## The volume per atom of crystals that contain sulfur and a search for a chosen value

In this part I wanted to find out which of 11 crystals that contain sulfur has a volume per atom of 28.3 Å³, within 0.5 Å³. I calculated the volume per atom for one candidate at a time with PET-OMAD-S in UPET 0.3.1. The candidates and their known mean atomic mass are given in the following table.

| candidate | structure | mean atomic mass (u) |
|---|---|---|
| NbPS | Immm | 52 |
| SnS2 | Fd-3m | 61 |
| Mg3ZnHg2S6 | P3m1 | 61 |
| Sn3Te2S | I4/mmm | 107 |
| NbPbS2 | P6_3/mmc | 91 |
| Sn2PbSe2S | P3m1 | 106 |
| Cu2SiS3 | Cmc2_1 | 42 |
| CdZnS2 | I-42d | 60 |
| NbAg3Te2S2 | Cmm2 | 92 |
| Zn3CdTeSe2S | Cm | 78 |
| Cd3HgS4 | P-4m2 | 83 |

For crystals that contain sulfur, earlier results suggest that the volume per atom is mostly larger when the mean atomic mass is higher. I used this rule to pick candidates. I began the search with Mg3ZnHg2S6 and obtained 22.9 Å³. Since the result was below the target, I moved to a higher mean atomic mass and tried NbPbS2 (91 u), which gave 21.3 Å³. With NbPbS2, the search moved away from the target instead of closer, so the mean atomic mass is not all that counts. I still went on with the search. Because the result was too low, I looked for a higher mean atomic mass and chose Sn3Te2S at 107 u. I got 28.6 Å³. This crystal matches the target of 28.3 Å³ within the tolerance, which ended my search.